Biaxial strain in the (0001) plane as a control parameter for the band gap of ZnHgS2 (P3m1)

Aim of this experiment: find the biaxial strain in the (0001) plane that brings the band gap of ZnHgS2 (P3m1) to 0.421 eV (tolerance 0.007 eV). Method: PBEsol, as implemented in GPAW. No settings other than -3.6, -2.4, -1.2 and 0 % can be used for a run.

We begin with −1.2 %, which yields 0.394 eV. The result lies below the target. Since one run gives no direction, we probe at 0 % and get 0.426 eV. The target is reached within the tolerance after two runs, and the search is complete.